# Choosing the strain along [100] under uniaxial stress to tune the density of Ni3Sn4 (C2/m)

We searched for the strain along [100] under uniaxial stress that brings the density of Ni3Sn4 (C2/m) to 8.844 g/cm³ within 0.007 g/cm³, using r2SCAN in the unnamed code. The calculations are limited to -3.6, -2.4, -1.2 and 0 %.

First result: 8.708 g/cm³, at 0 %. Because stretching a crystal usually lowers its density, a result that is too low points to -1.2 %. That run gives 8.757 g/cm³.

A linear estimate from the last two runs puts the target at about -3.3 %, so we run the closest setting, -3.6 %, and get 8.847 g/cm³. This lies close enough to the target of 8.844 g/cm³, and the search is complete after three runs.